**Finding the thickness of a film with (11-20) faces that gives PdTe (NiAs type) a chosen mean nearest-neighbour distance**

Using PBEsol in CP2K, we look for the thickness of a film with (11-20) faces that brings the mean nearest-neighbour distance of PdTe (NiAs type) to 2.7169 Å, within 0.0020 Å. Keep in mind that the settings are fixed in advance. Only 6.2, 8.3, 10.4 and 12.5 Å can be used.

As a starting point, we take 6.2 Å. The result is 2.7027 Å. The first run was made at an extreme setting, and the result was below the target. This leaves settings on one side only. We therefore try 10.4 Å next and obtain 2.7262 Å. Between 6.2 Å and 10.4 Å, the value passes the target. So the next run is at 8.3 Å, and it yields 2.7168 Å. This meets the tolerance, and the search finishes.